At what pressure is the lattice parameter b of SiGe2C (Pmm2) equal to 3.566 Å, within 0.005 Å? We settle this with PET-OMat-S calculations in UPET 0.3.1. Only the settings 0, 2.5, 5 and 7.5 GPa can actually be computed here.

The first run, at 0 GPa, gives 3.663 Å. We are too high at the moment. Recall that pressure usually shortens the lattice parameters. Following that, we try 5 GPa next, which gives 3.594 Å. The last two runs, joined by a straight line, point to roughly 7.0 GPa. We take 7.5 GPa, the nearest option, which gives 3.564 Å. This is within the tolerance, and no further runs are needed.